Which of 11 crystals that contain bismuth has an effective electron mass of 0.39 mₑ, within 0.02 mₑ? To answer this, we calculated the effective electron mass of the candidates one at a time, with PBE+D3(BJ) in Quantum ESPRESSO.

Earlier calculations have already given the band gap for every candidate, and these values are collected in the following table.

```
candidate	band gap (eV)
Bi2S2ICl (Pmn2_1)	1.722
BiSbS2I2 (Pmc2_1)	1.595
Bi2I3Br3 (Cm)	2.297
Bi2TeSe2 (R-3m)	0.531
CuBiCl4 (C2/m)	0.654
Bi4Sb4TeSe6S5 (Pm)	0.345
BiCl3 (P-31m)	3.034
Bi2Te2ICl (P3m1)	1.001
Bi2Sb2Te2Se3S (Cm)	0.479
LiBiNF (R3m)	1.446
Bi4S4I3Cl (Pm)	1.534
```

Earlier results for crystals that contain bismuth show that those with a larger band gap mostly also have a larger effective electron mass, and this was used to guide the choice of candidates. The search opened with Bi2TeSe2, which gave 0.12 mₑ. That was lower than wanted, so the search continued with Bi4S4I3Cl, which has a larger band gap at 1.534 eV. Its result was 0.37 mₑ. That matches the target of 0.39 mₑ, and the search was complete.